## Finding the pressure that gives Ba3ZnP2S (P4/mmm) a wanted volume per atom

The aim is to find the pressure at which Ba3ZnP2S (P4/mmm) has a volume per atom of 33.726 Å³, to within 0.090 Å³. Runs are made with PBE in GPAW. The available settings are 0, 0.5, 1 and 1.5 GPa. Runs at other values are not possible.

Run 1 is at 0 GPa. It gives 33.958 Å³. So far the result is too high. From physics we know that pressure lowers the volume per atom. Following that, the next run is at 0.5 GPa, which gives 33.484 Å³. Since 0 GPa and 0.5 GPa are adjacent settings and the target 33.726 Å³ lies between their results, the search cannot go further. Neither result is within the tolerance. The closer is 0 GPa, giving 33.958 Å³. A linear estimate between the two places the target at roughly 0.24 GPa.